Goal: a density of 9.468 g/cm³ for Hg2PbP2 (P-4m2), within 0.040 g/cm³, by adjusting the pressure. Calculations: PBE, the unnamed code. I have 0, 1.5, 3 and 6 GPa to choose from when setting up runs, and nothing in between.

At 0 GPa the result is 9.238 g/cm³. The result so far is too low. Since pressure raises the density, I moved to 1.5 GPa, which gives 9.483 g/cm³. This meets the target of 9.468 g/cm³ within the tolerance, and I stopped after two runs.